### Si (I4_1/amd): the strain along [110] under uniaxial stress for a given mean nearest-neighbour distance

The question is which strain along [110] under uniaxial stress brings the mean nearest-neighbour distance of Si (I4_1/amd) to 2.5164 Å within 0.0020 Å. It is answered by runs with MACE-MPA-0 in MACE 0.3.16. Results can be obtained at 0, +1.5, +3 and +4.5 % only.

The search begins at 0 %, which gives 2.4909 Å.

So far the value is too low. It is known that stretching a crystal usually moves its atoms apart. This points to +3 % as the next setting. The result is 2.5174 Å. The result is close enough to the target. No further runs are needed.